## Which of the crystals with the wurtzite structure meets a band gap target

Of 10 crystals with the wurtzite structure, which reaches a band gap of 2.276 eV (tolerance 0.200 eV)? Each candidate is calculated in turn with rSCAN in VASP.

The table gives the known mean atomic mass of each candidate.

| candidate | mean atomic mass (u) |
|---|---|
| BeO | 12.5 |
| InSi | 71.5 |
| ZnO | 40.7 |
| ZnSe | 72.2 |
| AlN | 20.5 |
| ZnTe | 96.5 |
| BN | 12.4 |
| AlP | 29.0 |
| AlAs | 51.0 |
| AlSb | 74.4 |

Earlier results for crystals with the wurtzite structure show that a higher mean atomic mass mostly goes with a smaller band gap. This guides the choice of the next candidate.

1. First run on BN: 5.741 eV.
2. Since the value is above the target, ZnO follows, with its higher mean atomic mass of 40.7 u. It gives 1.241 eV.
3. A straight line through the last two results puts the target at a mean atomic mass of about 34.2 u. Nearest among those left: AlP (29.0 u), giving 2.287 eV.

Search complete after three runs: AlP, with 2.287 eV.